The task is to find, among 9 films that contain titanium, a crystal whose surface energy is 2.17 J/m² to within 0.06 J/m². I run PBE calculations in the unnamed plane-wave code for one candidate after another. Earlier calculations give the mean nearest-neighbour distance of each candidate, listed in the table below.

| candidate | crystal structure | film | mean nearest-neighbour distance (Å) |
|---|---|---|---|
| Ti2O3(0001) | R-3c | 4.7 Å | 1.880 |
| HfTi2(100) | C2/m | 10.6 Å | 2.848 |
| TiRuO4(010) | Cmmm | 10.0 Å | 1.922 |
| TiVO4(010) | Cmmm | 9.9 Å | 1.891 |
| TiMo(010) | Cmmm | 16.4 Å | 2.679 |
| TiTa3(110) | Fm-3m | 4.7 Å | 2.663 |
| TiNbAl2Ru4(10-10) | R-3m | 3.8 Å | 2.467 |
| YTiO3(100) | Pnma | 5.7 Å | 1.976 |
| TiTaC2(110) | P4/mmm | 8.8 Å | 2.133 |

Among films that contain titanium, a larger mean nearest-neighbour distance mostly goes with a higher surface energy, as earlier results show. This tells me which candidate to try. The first candidate is YTiO3(100). Its surface energy comes out as 1.10 J/m². Too low, so the next candidate should have a larger mean nearest-neighbour distance. I pick TiTa3(110), with 2.663 Å, which gives 2.15 J/m². This crystal meets the requirement, so no further candidates need to be checked.